Task: find the thickness of a film with (111) faces at which Mg2Ge (antifluorite) has a minimum direct gap of 0.981 eV ± 0.010 eV, using rSCAN in GPAW. Before the property calculations, each structure was relaxed with r2SCAN. Only 3.7, 7.3, 11 and 14.7 Å are available as settings for the runs.

A first calculation at 11 Å yields 1.203 eV.

The value is too high, and with only one run the direction is open, so a second run is made at 3.7 Å. Result: 0.980 eV.

That meets the target 0.981 eV within the tolerance. Search complete after two runs.